## Search over uniaxial strain along z for a chosen volume per atom of Cu (fcc)

Question: at which uniaxial strain along z does the volume per atom of Cu (fcc) reach 11.51 Å³, within 0.02 Å³? I answer it with r2SCAN calculations in the unnamed code. The settings available to me are -0.95, 0, +0.56 and +5.57 %, and no others.

The first setting I try is 0 %. Result: 11.44 Å³. The last result is too low, and stretching a crystal usually gives it more volume. I therefore chose +5.57 % as the next setting. Result: 12.08 Å³.

The linear estimate from the last two runs is about +0.61 %. Nearest setting available: +0.56 %. Result: 11.50 Å³. That is inside the tolerance, and I need no further runs.